At which share of O replaced by N does HfSn3O8 (C2/m) have a maximum gap near the Fermi level of 1.692 eV? A deviation of up to 0.040 eV is accepted. The search uses PBE calculations run in VASP. Calculations can be performed at 0, 4.17, 6.25 and 12.5 % and at no other setting.

The first run is made at 12.5 %. It gives 0.904 eV.

Step one took the extreme setting. The value came out too low. This leaves settings on a single side. 6.25 % is chosen next. The result is 0.991 eV.

The target is still ahead in the same direction. The run at 4.17 % gives 1.063 eV.

The direction was right. The step was too short. A run at 0 % follows and gives 1.682 eV.

This matches the target of 1.692 eV closely enough. The search ends.